For CdF2 (fluorite), the aim is a lattice parameter a of 5.1867 Å, within 0.0200 Å, by adjusting the share of Cd replaced by Mg. Each run is calculated with PBEsol in VASP. No settings other than 0, 25, 50, 75 and 100 % were accessible to the calculations.

The search starts at 100 %, which gives 4.9238 Å. The first run, at the extreme end of the available settings, gives a value below the target, so only the settings on one side remain. The next is 50 %, which gives 5.1804 Å. This falls within the tolerance, which concludes the search.